**Search among crystals that contain aluminium for a given minimum direct gap**

Calculations with LDA in CP2K, one candidate at a time, look for a minimum direct gap of 0.74 eV within 0.07 eV among 10 crystals that contain aluminium. Each candidate with its mean atomic mass, known beforehand:

```
candidate  structure  mean atomic mass (u)
AlInO3            Cm                  38.0
AlInAs2        I-42d                  72.9
Sc2AlN3         C2/m                  26.5
ScAlN2          R-3m                  25.0
AlGa2SbP2       Imm2                  58.4
Al2In2BN5        R3m                  36.4
Ga3AlAs4        P3m1                  67.0
Sc2AlGaS6         R3                  37.9
Y2AlGaN4        P2/m                  41.3
CdAl2O4       spinel                  32.9
```

The search is guided by earlier results for crystals that contain aluminium: where the mean atomic mass is higher, the minimum direct gap is mostly smaller.

For Al2In2BN5, the first candidate, minimum direct gap is 0.94 eV. Above the target, so a higher mean atomic mass is tried next. Y2AlGaN4, at 41.3 u, gives 0.95 eV. Against the rule of thumb, the result for Y2AlGaN4 moved away from the target. Mean atomic mass alone does not decide it. Search continues. To bring the value down, we select AlGa2SbP2, whose mean atomic mass of 58.4 u is higher, and obtain 0.71 eV. Match found after three runs: this crystal meets 0.74 eV within tolerance.